Question: which of 12 films that contain sulfur reaches a minimum direct gap of 2.58 eV, within 0.07 eV? I compute candidates one by one using LDA in SIESTA 5.4.2.

Earlier calculations give the mean nearest-neighbour distance of each candidate:

```
candidate       crystal structure                    film  mean nearest-neighbour distance (Å)
MgSnCS(11-20)                 R3m                   3.8 Å                                 2.14
GaInTeS(100)               Pmn2_1                   4.1 Å                                 2.57
Pb2SeS(100)                P4/nmm                   8.6 Å                                 2.80
Zn2SeS(010)                Pmc2_1                   6.8 Å                                 2.33
CaSO4(001)                   Cmcm                  10.5 Å                                 1.62
Pb2TeS(010)                     –   8 Å, S at the surface                                 2.95
CdHgSeS(11-20)               P3m1                   8.5 Å                                 2.51
CaMgS2(10-10)                R-3m                   6.7 Å                                 2.49
PbS(001)                rock salt                   5.9 Å                                 2.68
Y3P3S2O10(100)                  –  10 Å, S at the surface                                 1.72
CaPbTeS(11-20)                  –   9 Å, S at the surface                                 2.83
MgZnSeS(11-20)               P3m1                  12.1 Å                                 2.37
```

Guide for the choice: in earlier results for films that contain sulfur, crystals with a larger mean nearest-neighbour distance have mostly had a smaller minimum direct gap.

The search begins with PbS(001), with a minimum direct gap of 1.55 eV. Below the target, so the next candidate should have a smaller mean nearest-neighbour distance. MgZnSeS(11-20), at 2.37 Å, gives 2.53 eV. It matches the target of 2.58 eV, and I stop after two runs.